## Identifying a crystal with a specified formation energy among crystals that contain barium

Calculations with vdW-DF-C09 in SIESTA 5.4.2 were used to find which of 9 crystals that contain barium has a formation energy of -3.2502 eV/atom, within 0.0900 eV/atom. We calculated one candidate at a time.

The volume per atom of each candidate is known from earlier calculations and is listed below.

```
candidate   structure  volume per atom (Å³)
Ba2LaSbO6         R-3                  16.2
BaPd2Bi2       P4/mmm                  26.9
BaPd2P2        P4/mmm                  19.9
BaZrAl2O6      P4/mmm                  10.5
BaNb2SnO6      P4/mmm                  13.4
BaPd2As2       P4/mmm                  21.3
Ba2Sc2CuO6     I4/mmm                  14.5
Ba3Al2Sn2        Immm                  34.6
BaPd2Sb2       P4/mmm                  25.0
```

Earlier results for crystals that contain barium show that those with a larger volume per atom mostly have a higher formation energy. This trend guides the choice of candidates.

The first candidate was BaNb2SnO6, with a formation energy of -2.7168 eV/atom. Since the value was above the target, we chose a crystal with a smaller volume per atom. The choice was BaZrAl2O6, at 10.5 Å³, which gave -3.2391 eV/atom. It is therefore the crystal that was looked for. The search required two runs.